The aim was to find the strain along [010] under uniaxial stress that brings the volume per atom of PdPtGe2 (P2_1/m) to 16.80 Å³, within 0.01 Å³. I calculated it with PET-OMat-S in UPET. The answer has to come from runs at -3, -1.5, 0, +1.5 and +3 %, as I cannot run at any other setting.

I started at 0 %, which gives 16.76 Å³.

The current value is too low. From physics, stretching a crystal usually gives it more volume. The next setting is therefore +1.5 %, and there the value is 16.82 Å³. The target of 16.80 Å³ lies between the results for 0 % and +1.5 %, two neighbouring settings, but neither result is within the tolerance. The closer of the two is +1.5 %, with 16.82 Å³. A straight line between the two results reaches 16.80 Å³ at about +1.0 %.